Determination of the biaxial strain in the (11-20) plane at which HfSi2N4 (R3m) reaches a specified volume per atom

At which biaxial strain in the (11-20) plane does the volume per atom of HfSi2N4 (R3m) come to 9.95 Å³, to within 0.01 Å³? Calculations with PBEsol in VASP are used to answer this. Calculations are available only at the following settings: -3, -2, -1 and 0 %.

Starting at 0 %, the value obtained is 10.06 Å³. So far the result is too high. It is known that stretching a crystal usually gives it more volume. The search therefore moves to −2 %, which yields 9.86 Å³. The straight line defined by the last two runs meets the target at approximately −1.1 %. The next run is therefore made at −1 %, the nearest available setting, giving 9.95 Å³. With 9.95 Å³ at −1 %, the target is reached. The search required three runs.